## Mean nearest-neighbour distance of Sc3GeC2 (P6_3/mmc) as a function of biaxial strain in the (11-20) plane

For Sc3GeC2 (P6_3/mmc), the mean nearest-neighbour distance should be 2.342 Å, within 0.001 Å. Which biaxial strain in the (11-20) plane gives this? PBEsol calculations in the unnamed plane-wave code are used to find out. The available settings are -2.25, -1.5, -0.75 and 0 %, and no others.

At 0 %, the first run gives 2.370 Å. The current value is too high. Physics tells us that stretching a crystal usually moves its atoms apart. This points to -0.75 %, which gives 2.362 Å. A straight line through the last two runs reaches the target at about -2.62 %. The nearest available setting is -2.25 %. It gives 2.342 Å. This meets the target 2.342 Å. No further runs are needed.